To find a crystal among 9 crystals of space group Pmmm with a maximum zone-centre phonon frequency without LO shift of 204.3 cm⁻¹, within 30.0 cm⁻¹, the candidates were calculated one by one with PBEsol, using VASP. Values of the mean nearest-neighbour distance for all candidates came from earlier calculations and are shown below.

| candidate | mean nearest-neighbour distance (Å) |
|---|---|
| AlNiCu | 2.3845 |
| Si3GeO8 | 1.7867 |
| Si3SnO8 | 1.8055 |
| AgSbS2 | 2.4935 |
| TaCoIrRu | 2.6644 |
| SrCaSbI | 3.1685 |
| Ru3W | 2.6716 |
| SnSiO4 | 1.8786 |
| CoNiMo2 | 2.5869 |

For crystals of space group Pmmm, a larger mean nearest-neighbour distance had mostly coincided with a lower maximum zone-centre phonon frequency without LO shift in earlier results, so candidates were selected with this in mind.

The calculation for CoNiMo2, the first candidate, gave 256.8 cm⁻¹.

Since the result was too high, the next candidate was chosen with a larger mean nearest-neighbour distance. This was Ru3W (2.6716 Å), which gave 206.7 cm⁻¹.

This crystal met the target within the tolerance, which concluded the search after two runs.